Target for Ga2SeS (P6_3mc): a mean nearest-neighbour distance of 2.4054 Å, within 0.0007 Å. I vary the strain along [1-100] under uniaxial stress and calculate each setting with SevenNet-l3i5+D3(BJ) in SevenNet 0.13.0. Runs are possible at -2, -1, 0, +1 and +2 % only, so I have to work with those points.

First run at 0 %: 2.4120 Å.

The last result is too high, and stretching a crystal usually moves its atoms apart. I therefore chose −1 % as the next setting. Result: 2.4051 Å.

Close enough to 2.4054 Å. I stop the search after two runs.

By interpolation between runs, I put the exact crossing of 2.4054 Å at about −0.96 %.